Using CP2K at the PBE level, we search for the biaxial strain in its plane that brings the mean nearest-neighbour distance of WTe2 (single layer) to 2.781 Å within 0.001 Å. The accessible settings are limited to -1.5, -0.75, 0, +0.75 and +1.5 %.

Initially, at 0 %, the value is 2.775 Å.

The value so far is too low. Since stretching a crystal usually moves its atoms apart, the next run uses +0.75 % and gives 2.778 Å.

Linear estimation from the last two points suggests about +1.50 %, so +1.5 % is run next, yielding 2.781 Å.

The result agrees with the target of 2.781 Å within the tolerance, and the search is complete.